Looking for the pressure that gives TaNb3As2N2 (Cm) a lattice parameter b of 3.1111 Å (within 0.0010 Å). Using PET-OMat-S in UPET. Settings are limited to 0, 1.5, 3 and 4.5 GPa. Other values cannot be run.

First run at 0 GPa: 3.1275 Å. 1.5 GPa is next, because pressure usually shortens the lattice parameters and the value so far is too high. It gives 3.1208 Å.

A line through the last two points hits the target near 3.7 GPa. Closest option is 3 GPa. Got 3.1142 Å. Right direction, not far enough. Next: 4.5 GPa. It gives 3.1077 Å. Target 3.1111 Å sits between 3 GPa and 4.5 GPa. No available setting in between. Neither result is within the tolerance. Closest: 3 GPa, 3.1142 Å. Straight-line estimate for the target: about 3.7 GPa.